### Progress on screening crystals of three elements by band gap

Among 14 crystals of three elements, we are looking for a band gap of 1.9 eV, within 0.1 eV, calculating one candidate after another with RPBE in PySCF. For the geometry, we relied on structures relaxed earlier with PBEsol.

The table gives the known mean atomic mass of each candidate.

```
candidate         structure  mean atomic mass (u)
Al2PtRh              P4/mmm                  88.0
PbTiO3     cubic perovskite                  60.6
TaAlAg2                Pccm                 105.9
GaInS3                  R3c                  56.1
Si2GeN4                  Cc                  26.4
AlCuO2             P6_3/mmc                  30.6
CsRb3Se6                 Cm                  86.3
Sc3InN4                Cmmm                  38.2
HfCo2Si              P4/mmm                  81.1
HfWS4                  Imma                  81.8
TiMoN2               P4/mmm                  43.0
AlGaO3                   Cm                  28.9
LiAlO2             P6_3/mmc                  16.5
BiSbS3                 Pnma                  85.4
```

Previous calculations on crystals of three elements show a pattern: where the mean atomic mass is higher, the band gap is mostly smaller. This steers our choice. Starting with HfWS4, we get a band gap of 0.0 eV. To bring the value up to the target, we chose a crystal with a lower mean atomic mass, namely TiMoN2 at 43.0 u. The result is 0.0 eV. Since we fell short, the next candidate is Si2GeN4, whose mean atomic mass is lower at 26.4 u. It comes out at 3.6 eV. Going by a linear estimate from the last two results, the target lies at a mean atomic mass of about 34.2 u. The best match left is AlCuO2 at 30.6 u, giving 1.9 eV. This crystal meets the target of 1.9 eV, which completes the search.